We search 14 crystals of space group C2/m for a Young's modulus of 399 GPa, within 10 GPa. Each candidate needs its own calculation. These use SevenNet-0+D3(BJ) in SevenNet.

The table below lists the mean nearest-neighbour distance of each candidate from earlier calculations.

| candidate | mean nearest-neighbour distance (Å) |
|---|---|
| Si6GeSnO16 | 1.80 |
| HfSnPb2O6 | 2.18 |
| PtSn2S6 | 2.47 |
| ZnCdBr4 | 2.67 |
| Mg8ZnCdO10 | 2.08 |
| Sn3Se2S4 | 2.61 |
| BaZr2O5 | 2.12 |
| Sc5AlN6 | 2.17 |
| Sc3Al2N5 | 2.11 |
| PtSnSe2S2 | 2.48 |
| HfNbO4 | 1.98 |
| Na2Nb4O11 | 1.92 |
| ScGaO3 | 1.90 |
| Sc5GaN6 | 2.19 |

Earlier data on crystals of space group C2/m help here. In these, the Young's modulus is mostly lower where the mean nearest-neighbour distance is larger. This tells us which candidate to try.

The first calculation is for HfNbO4. It gives 111 GPa. We are below the target. Next is Si6GeSnO16, with a smaller mean nearest-neighbour distance of 1.80 Å. Its result is 403 GPa. The result is close enough to the target. This crystal is the answer.